The task is to find, among 11 crystals of space group R-3m, a crystal whose volume per atom is 12.08 Å³ to within 0.40 Å³. Each candidate is calculated in turn with PBE+U, using VASP. The following table shows the known mean atomic mass of all candidates.

<table>
<tr><th>candidate</th><th>mean atomic mass (u)</th></tr>
<tr><td>VTl3F6</td><td>77.81</td></tr>
<tr><td>Li4Co3TeO8</td><td>28.76</td></tr>
<tr><td>KCo2O3</td><td>34.16</td></tr>
<tr><td>Mn3CrAg2O8</td><td>40.04</td></tr>
<tr><td>Cs2Mn3CuF12</td><td>40.12</td></tr>
<tr><td>MnFe3Co2O8</td><td>33.45</td></tr>
<tr><td>Na3Li2FeF8</td><td>20.76</td></tr>
<tr><td>Gd2Tl15Ge2</td><td>185.55</td></tr>
<tr><td>Rb4CaFe3F12</td><td>38.87</td></tr>
<tr><td>Gd2Ga2Fe15C3</td><td>60.35</td></tr>
<tr><td>Cs4SrNi3F12</td><td>51.17</td></tr>
</table>

Earlier results for crystals of space group R-3m show that those with a higher mean atomic mass mostly have a larger volume per atom, and we use this to guide the choice of candidates.

1. We begin the search with Li4Co3TeO8, obtaining a volume per atom of 9.77 Å³.
2. That falls short of the target, so we move to Cs2Mn3CuF12, which has a higher mean atomic mass of 40.12 u. The calculation gives 16.82 Å³.
3. A straight line through the last two results puts the target at a mean atomic mass of about 32.48 u. Nearest remaining: MnFe3Co2O8 (33.45 u), which gives 11.05 Å³.
4. Too low. A crystal with a higher mean atomic mass should bring us closer, so we try Mn3CrAg2O8 with 40.04 u, which gives 12.03 Å³.

This is the crystal we wanted, found after four runs.